**Selecting among crystals that contain bismuth by degree of spin polarisation near the Fermi level**

Which of 8 crystals that contain bismuth has a degree of spin polarisation near the Fermi level of 31 %, within 3 %? The degree of spin polarisation near the Fermi level is determined for one candidate at a time with GPAW using LDA.

Each candidate's mean atomic mass, known from the outset, is collected in the table that follows.

```
candidate	structure	mean atomic mass (u)
MnAlBi2O6	I4/m	59.59
AlRuBi2O6	I4/m	64.20
MnBi	NiAs type	131.96
ScFe2BiO6	R3	46.16
CoGeBi2O6	R3	64.55
LaMn2BiSb	P3m1	115.91
AlFeBi2O6	I4/m	59.68
Cr2AlBi	P2_1	84.99
```

Among crystals that contain bismuth, earlier results indicate that a higher mean atomic mass mostly goes together with a lower degree of spin polarisation near the Fermi level, which served as a guide in selecting the next candidate.

Calculated first, CoGeBi2O6 has a degree of spin polarisation near the Fermi level of 100 %.

As the result exceeds the target, the search turns to a crystal with a higher mean atomic mass, namely MnBi (131.96 u), and obtains 23 %.

A straight line through the last two points indicates a mean atomic mass of about 124.96 u, and LaMn2BiSb, whose mean atomic mass of 115.91 u is the nearest among the rest, returns 7 %.

With LaMn2BiSb the search moves away from the target, which indicates that the mean atomic mass alone does not decide the outcome. Because the last value is too low, Cr2AlBi is chosen next for its lower mean atomic mass of 84.99 u, yielding 31 %.

The crystal thus satisfies the requirement, and the search concluded after four runs.